Among 9 crystals that contain magnesium, which one has a minimum direct gap of 3.3 eV, to within 0.1 eV? Each candidate is calculated in turn with PBE, using GPAW 26.7.0. The geometries come from an earlier relaxation with PBEsol. For every candidate, the mean atomic mass is already known and is given in the following table.

| candidate | structure | mean atomic mass (u) |
|---|---|---|
| MgSc2GeO6 | P4/mmm | 28.28 |
| MgZnO2 | I-42d | 30.42 |
| MgSc2SnO6 | P-6m2 | 32.89 |
| Mg3TeSeS | P3m1 | 51.92 |
| MgSc2Al2CdO8 | Pm | 29.18 |
| MgCd2Te3 | Imm2 | 105.32 |
| Mg2ZrTiO6 | P4mm | 28.37 |
| MgAs2O6 | P4_2/mnm | 30.02 |
| Mg2ZnHgTe4 | Cm | 103.12 |

To guide the choice, we rely on earlier results for crystals that contain magnesium: where the mean atomic mass is higher, the minimum direct gap is mostly smaller.

For MgZnO2, the first candidate, the calculated minimum direct gap is 2.0 eV. Since the value is too low, we try Mg2ZrTiO6, whose mean atomic mass is lower at 28.37 u. The result is 3.2 eV. As this falls within the tolerance, the search ends with this crystal, after two runs in total.